**GeO2 (rutile): setting the minimum optical phonon frequency by means of the pressure**

The question is at which pressure the minimum optical phonon frequency of GeO2 (rutile) reaches 131.95 cm⁻¹, within 2.00 cm⁻¹. Calculations with PBEsol in VASP provide the answer. Only the settings 0, 5, 10 and 15 GPa can be examined, as the runs are restricted to these values.

The value obtained at 0 GPa, the starting point, is 151.30 cm⁻¹. With the first run placed at one end of the range of settings and its result too high, the remaining candidates all lay on one side, and the following run, at 5 GPa, gave 142.34 cm⁻¹.

From the last two runs, a linear estimate puts the target at roughly 10.8 GPa. The closest setting that can be used is 10 GPa, where the value is 130.75 cm⁻¹. That result falls within the tolerance, which brought the search to an end.